Finding the pressure that gives TiCu (P4/nmm) a target density

For TiCu (P4/nmm), the pressure is changed until the density comes to 7.046 g/cm³, within 0.030 g/cm³. Method: PBEsol. Program: VASP. Runs are available only at 0, 4, 8 and 16 GPa.

At 0 GPa, the first run gives 6.690 g/cm³.

So far the value is too low. The search moves to 8 GPa because pressure raises the density. Result: 7.029 g/cm³. That is close enough to 7.046 g/cm³. Search done after two runs.